To find a crystal with a formation energy of -2.0947 eV/atom, within 0.0800 eV/atom, among 11 crystals that contain lead, the candidates are calculated successively with r2SCAN+rVV10 in the unnamed plane-wave code.

For each candidate, the mean nearest-neighbour distance has been determined in earlier calculations. These values are collected below.

| candidate | structure | mean nearest-neighbour distance (Å) |
|---|---|---|
| PbO2 | Pbcn | 2.1278 |
| HgSnPb4Se6 | P-3m1 | 2.9990 |
| HfSnPb2O6 | P4/mmm | 2.2038 |
| Cd2Sn2PbS5 | I4/mmm | 2.6953 |
| TaAlPb2O6 | Amm2 | 2.0648 |
| LaNbAlPbO6 | P4_2/mmc | 2.0867 |
| TiSnPb2O6 | P4mm | 2.0490 |
| BePbS2 | I4/mcm | 2.3874 |
| Pb3Se2S | Immm | 3.0108 |
| CdPbO3 | R-3 | 2.1603 |
| GePb3Se4 | Pm | 2.6980 |

For crystals that contain lead, earlier results suggest that a larger mean nearest-neighbour distance usually accompanies a higher formation energy, and the candidates are chosen with this in mind. The search begins with HgSnPb4Se6, whose formation energy is calculated to be -0.5375 eV/atom. This result is too high, so a crystal with a smaller mean nearest-neighbour distance is taken next: BePbS2, with a mean nearest-neighbour distance of 2.3874 Å. It gives -0.7677 eV/atom. To lower the result, the search moves to a smaller mean nearest-neighbour distance, selecting TiSnPb2O6 (2.0490 Å). The value obtained is -2.1300 eV/atom. The result matches the target of -2.0947 eV/atom, so this crystal is the one sought.